PBEsol calculations in Quantum ESPRESSO are used to find the strain along [001] under uniaxial stress at which SbAs3 (Pm) has a density of 6.255 g/cm³, to within 0.009 g/cm³. Runs are limited to -1.6, -0.8, 0, +0.8 and +1.6 %.

The first run, at 0 %, gives 6.162 g/cm³. So far the result is too low. Because stretching a crystal usually lowers its density, the search moves to -1.6 %. The result there is 6.256 g/cm³. That is near enough to 6.255 g/cm³, so the search ends after two runs.